### Matching a prescribed band gap within crystals that contain bromine

Among 10 crystals that contain bromine, one with a band gap of 1.062 eV within 0.200 eV is sought. Candidates are calculated one after another using LAK in VASP. The crystal structures were relaxed beforehand with r2SCAN.

For each candidate, the mean atomic mass is available in advance:

| candidate | mean atomic mass (u) |
|---|---|
| Sr2Br2O (Cmmm) | 70.2 |
| K3MoBr6 (Fm-3m) | 69.3 |
| Rb2TaBr6 (Fm-3m) | 92.4 |
| CsYBr2Cl2 (R3m) | 75.4 |
| K2TaBr6 (Fm-3m) | 82.1 |
| Cs2TaBr6 (Fm-3m) | 102.9 |
| KBrO3 (R3m) | 33.4 |
| Na2TaBr6 (Fm-3m) | 78.5 |
| K2GeBr6 (Fm-3m) | 70.0 |
| NaBrO3 (R3m) | 30.2 |

Earlier results for crystals that contain bromine show that those with a higher mean atomic mass mostly have a smaller band gap. This trend guides the choice of candidates.

The search begins with NaBrO3, whose band gap comes out as 4.025 eV. The value lies above the target. The search therefore moves to K3MoBr6, with a higher mean atomic mass of 69.3 u, and obtains 2.660 eV. A result above the target calls for a crystal with a higher mean atomic mass. The next candidate, Rb2TaBr6 (92.4 u), gives 0.000 eV. Following a straight line through the two most recent results leads to a mean atomic mass near 83.2 u. The next candidate is therefore K2TaBr6, at 82.1 u, giving 0.000 eV. This is too low, so a crystal with a lower mean atomic mass is taken next: K2GeBr6, whose mean atomic mass is 70.0 u. It gives 1.147 eV. This crystal is therefore the one sought, and the search ends.